The search covers 10 films that contain magnesium and seeks a density of states near the Fermi level of 0.236 states/eV per atom, within 0.030 states/eV per atom, using PBEsol in VASP for one candidate after another. For each candidate, the mean nearest-neighbour distance is already known from earlier calculations:

| candidate | crystal structure | film | mean nearest-neighbour distance (Å) |
|---|---|---|---|
| MgSc2Al(110) | – | 7 Å, Mg at the surface | 2.93 |
| Mg2Sn(110) | antifluorite | 7.1 Å | 2.89 |
| LiMg(110) | CsCl type | 4.8 Å | 3.03 |
| MgFeO2(11-20) | R-3m | 7.4 Å | 2.02 |
| Ca2MgHg(110) | – | 10 Å, Mg at the surface | 3.18 |
| MgSc6Al3Cd2(110) | – | 7 Å, Cd at the surface | 2.95 |
| MgTaN2(110) | P4/mmm | 6.5 Å | 2.10 |
| LaMgAg2(110) | Heusler | 7.6 Å | 2.98 |
| Mg3NiC4(010) | Immm | 10.8 Å | 1.77 |
| Lu2Mg3Sc(11-20) | – | 10 Å, Sc at the surface | 3.14 |

Among films that contain magnesium, a larger mean nearest-neighbour distance mostly goes with a higher density of states near the Fermi level, according to earlier results. The search uses this to choose candidates.

Starting with Ca2MgHg(110), the search obtains 0.811 states/eV per atom. That is too high, so the next candidate has a smaller mean nearest-neighbour distance: Mg2Sn(110), with a mean nearest-neighbour distance of 2.89 Å. It gives 0.249 states/eV per atom. This crystal is the one the search looks for, so the search stops here.